Adjusting the biaxial strain in the (0001) plane to reach a target volume per atom in HfTiS4 (P-3m1)

For HfTiS4 (P-3m1), we want to find the biaxial strain in the (0001) plane at which the volume per atom comes to 20.60 Å³, within 0.06 Å³. We answer this with calculations using optB88-vdW in VASP 6.6.1. The settings available to us are limited to -2, -1, 0, +1 and +2 %, so the search has to stay within these values.

To start, we run the calculation at 0 %. It gives 20.91 Å³.

At this point the result is too high. Here a basic fact helps us: stretching a crystal usually gives it more volume. Following it, we choose -2 % for the next run and obtain 20.27 Å³.

The last two runs define a straight line, and that line reaches the target near -1.0 %. The closest setting on offer is -1 %. It gives 20.59 Å³.

This is within the tolerance, so we stop. In total the search needed three runs.